## Search over biaxial strain in the (001) plane for a target c-axis product of resistivity and mean free path of Ti2N (rutile)

The target is a c-axis product of resistivity and mean free path of 7.807 ×10⁻¹⁶ Ω m² for Ti2N (rutile), with a tolerance of 0.030 ×10⁻¹⁶ Ω m². The setting varied is biaxial strain in the (001) plane, and each point is calculated with PBEsol in VASP. Calculations are available only at 0, +1.2, +2.4 and +3.6 %.

The search begins at 0 %, with a result of 7.433 ×10⁻¹⁶ Ω m². Since the first run, at the extreme setting, came out too low, the search can only move in one direction. +2.4 % comes next and gives 7.824 ×10⁻¹⁶ Ω m².

The tolerance is met, and the search concludes. The interpolated setting for exactly 7.807 ×10⁻¹⁶ Ω m² is about +2.30 %.